At what pressure does the volume per atom of TiAl3CuPt (Amm2) come to 14.46 Å³, within a tolerance of 0.03 Å³? Calculations with r2SCAN in VASP are used to find out. Calculations for this entry are available only at 0, 1.5, 3 and 6 GPa.

Starting at 3 GPa, the calculation gives 14.19 Å³. The value so far is too low, and since pressure lowers the volume per atom, the next setting to try is 1.5 GPa, which gives 14.33 Å³. A linear estimate from the last two results puts the target near 0.1 GPa, so the next run is at 0 GPa, the closest setting available, and gives 14.47 Å³. This meets the target of 14.46 Å³ within the tolerance, and the search is complete.